## Adjustment of biaxial strain in the (0001) plane to reach a prescribed volume per atom for CoNi2Cu2 (R3m)

For CoNi2Cu2 (R3m), the biaxial strain in the (0001) plane giving a volume per atom of 11.353 Å³ within 0.009 Å³ is located with SevenNet-l3i5 calculations in SevenNet. The settings available for runs are limited to -0.5, 0, +0.5 and +1 %.

A first run is made at 0 %, giving 11.294 Å³. It is known that stretching a crystal usually gives it more volume. With the current value too low, +1 % was therefore chosen next, and 11.420 Å³ was obtained.

A straight line through the last two runs reaches the target at about +0.47 %. The nearest available setting is +0.5 %, which gives 11.358 Å³. This result lies within the tolerance of the target value, so no further runs were made.

For reference, the runs are tabulated below in the order of execution.

```
strain (%)  volume per atom (Å³)
0                         11.294
1                         11.420
0.5                       11.358
```